The following runs, performed with PBEsol in GPAW 26.7.0, seek the biaxial strain in the (0001) plane that brings the band gap of SrCaF4 (R-3m) to 6.872 eV, with a tolerance of 0.010 eV. Calculations are available only at the following settings: -1.5, 0, +1.5 and +3 %.

The initial setting is +1.5 %, and the corresponding result is 6.774 eV. The result lies below the target. To establish the direction of the trend, a second run is performed at -1.5 %, with the result 6.958 eV.

From the last two runs, a linear estimate puts the target at about -0.1 %. Of the settings available, 0 % lies closest, and there the result is 6.866 eV. With this result inside the tolerance, the search is complete after three runs.

The table that follows gathers all of the runs described above, in their original order.

| strain (%) | band gap (eV) |
|---|---|
| 1.5 | 6.774 |
| -1.5 | 6.958 |
| 0 | 6.866 |